# Searching crystals that contain zinc for a target maximum zone-centre phonon frequency without LO shift

The task is to find a crystal with a maximum zone-centre phonon frequency without LO shift of 333 cm⁻¹, within 6 cm⁻¹, among 12 crystals that contain zinc. Calculations run one by one with PET-OMAD-S in UPET.

For each candidate, the mean nearest-neighbour distance is already known from earlier calculations. The values are:

```
candidate  structure  mean nearest-neighbour distance (Å)
ZnCd4Te5         R3m                               2.7565
Mg2ZnGeS4       P4mm                               2.5583
Zn4SeS3         P3m1                               2.3317
ZnHgTeSe         R3m                               2.5912
NaZnSb        P4/nmm                               2.9000
ZnHg2PbS4        R3m                               2.4957
LaZnPt2       P4/mmm                               2.8099
Zn4CdTe5         R3m                               2.6452
ZnCuSe2          R3m                               2.3753
Zn4CdSeS4        R3m                               2.3555
ZrZnCu2      Heusler                               2.6513
ZnCd3S4        P-4m2                               2.4537
```

Earlier results for crystals that contain zinc show a trend. Those with a larger mean nearest-neighbour distance mostly have a lower maximum zone-centre phonon frequency without LO shift. This guides the choice of the next candidate. NaZnSb is calculated first. It gives 186 cm⁻¹. That is too low. Next comes a crystal with a smaller mean nearest-neighbour distance: ZnHg2PbS4, at 2.4957 Å. It gives 307 cm⁻¹. Linear estimate: mean nearest-neighbour distance about 2.4088 Å. Closest left: ZnCuSe2, at 2.3753 Å. Value: 215 cm⁻¹. The rule of thumb fails for ZnCuSe2. Other factors besides the mean nearest-neighbour distance matter. The search continues. With the result below the target, the next choice is Zn4SeS3, which has a smaller mean nearest-neighbour distance of 2.3317 Å. Its result is 333 cm⁻¹. This crystal fits. The search is complete after four runs.